Which of 9 crystals that contain molybdenum had a density of states near the Fermi level of 0.34 states/eV per atom, within 0.01 states/eV per atom? To find out, we calculated the density of states near the Fermi level of one candidate at a time, using PBE in SIESTA 5.4.2. We did not relax the structures in this step. They had already been relaxed with PBE+D3(BJ).

The table below lists the mean atomic mass of each candidate, which was already known before the search.

| candidate | mean atomic mass (u) |
|---|---|
| LiMo3S6 (P-3m1) | 48.72 |
| TaMoSe2S2 (P-6m2) | 83.16 |
| NbMoSe2S2 (P-6m2) | 68.49 |
| TaMoS4 (P-6m2) | 67.52 |
| CrMoGe2Te6 (R3) | 105.88 |
| ReMoSe2S2 (P-6m2) | 84.04 |
| ReMoS4 (P-6m2) | 68.40 |
| ZrMoS4 (Cm) | 52.57 |
| NbMoSe2S2 (P3m1) | 68.49 |

We used a trend seen in earlier results for crystals that contain molybdenum: those with a higher mean atomic mass mostly had a lower density of states near the Fermi level. This guided which candidate we picked.

We started with NbMoSe2S2 (P3m1). Its density of states near the Fermi level was 0.47 states/eV per atom.

The last value was too high, so we looked for a higher mean atomic mass. With 105.88 u, CrMoGe2Te6 fit, and it gave 0.34 states/eV per atom.

Its result fell within the tolerance of the target, and we ended the search after two runs.